Finding the thickness of a film with (11-20) faces at which Mg4TeSe3 (R3m) reaches a target mean nearest-neighbour distance

We sought the thickness of a film with (11-20) faces at which the mean nearest-neighbour distance of Mg4TeSe3 (R3m) reaches 2.5260 Å, within 0.0010 Å, using PET-OMAD-S calculations in UPET. Only the settings 4.3, 6.5, 8.7 and 10.8 Å are accessible in the present set of runs.

Starting from 8.7 Å, we obtain 2.5462 Å. The value exceeds the target, and with a single run the direction is unknown. At 4.3 Å, a second calculation gives 2.5261 Å. Since this result is within the tolerance, no further runs were needed. In total, the search took two runs.